The goal is a density of 5.381 g/cm³ for Ti4CN3 (Pm-3m), within 0.009 g/cm³. We vary the pressure and calculate with r2SCAN in the unnamed code. Calculations are available only at 0, 2.5, 5, 7.5 and 10 GPa.

We start at 0 GPa. This gives 5.295 g/cm³. The current result is too low. It is known that pressure raises the density. The search therefore moves to 5 GPa, which gives 5.384 g/cm³. The tolerance is met, and the search ends here.